# Finding the biaxial strain in the (100) plane that gives LaTaSiGeO8 (I-4m2) a chosen minimum direct gap

I tried to determine the biaxial strain in the (100) plane at which LaTaSiGeO8 (I-4m2) reaches a minimum direct gap of 2.990 eV, allowing a deviation of 0.010 eV. All runs were done with PBEsol in GPAW. The settings available to me were -1.5, -0.75, 0, +0.75 and +1.5 %, and no others.

The first calculation was at -1.5 %, and the result was 3.246 eV. I began with the extreme setting, but the value it gave was too high. All remaining settings lay on one side of it. With -0.75 % I obtained 3.224 eV. That step was in the right direction, though not large enough, so I kept going to 0 %. There I got 3.193 eV. The value was getting closer but had not reached the target yet. I therefore tried +0.75 %, a bit further on, which gave 3.095 eV. Using the last two runs for a linear estimate, I expected the target at roughly +1.55 %. At +1.5 %, the closest setting I had, the result was 2.992 eV. Since this lies within the tolerance, I took it as the final result and stopped.